Calculations with PET-OMat-S in UPET tell us at which biaxial strain in the (110) plane the mean nearest-neighbour distance of GaInAsP (P-4m2) equals 2.474 Å within 0.002 Å. The available runs use -3.6, -2.4, -1.2 and 0 %, and nothing lies in between.

A first run at -1.2 % returns 2.493 Å. At this point the value is too high. The next run uses -3.6 %, because stretching a crystal usually moves its atoms apart, and it gives 2.473 Å.

This meets the target of 2.474 Å within the tolerance, after two runs in total. Between the runs, the value would equal 2.474 Å exactly at about -3.48 %.